**Searching among crystals of two elements for a crystal with a given effective electron mass**

I want to find, among 17 crystals of two elements, one with an effective electron mass of 0.198 mₑ within 0.030 mₑ. Each candidate is calculated separately with LDA in VASP. From earlier calculations, the candidates have the following band gaps.

```
candidate    structure  band gap (eV)
TiO2              C2/m           2.81
Ge3C5               Cm           0.95
Ta2O5             Pmm2           1.96
Al2Se3            R-3c           1.32
Rb2Te         P6_3/mmc           1.43
SnC                R3m           0.96
CaCl2         fluorite           4.47
SiO2            rutile           5.67
CaSe         rock salt           1.70
BN               P-6m2           4.19
BSb        zinc blende           0.70
Si3N4             P31c           4.56
SiC        zinc blende           1.29
Na3Sb         P6_3/mmc           0.51
PtAs2             C2/c           0.34
CdTe       zinc blende           0.63
BP            wurtzite           0.80
```

In earlier results for crystals of two elements, the effective electron mass is mostly larger when the band gap is larger. This tells me which candidate to try.

First I calculate Al2Se3: 0.103 mₑ.

Since that falls short, I pick CaSe, with the larger band gap of 1.70 eV. Its result is 0.357 mₑ.

The straight line through the last two results crosses the target at a band gap of about 1.46 eV. I therefore calculate Rb2Te (1.43 eV), which gives 0.206 mₑ.

The result for Rb2Te, 0.206 mₑ, reaches the target of 0.198 mₑ after three runs in total.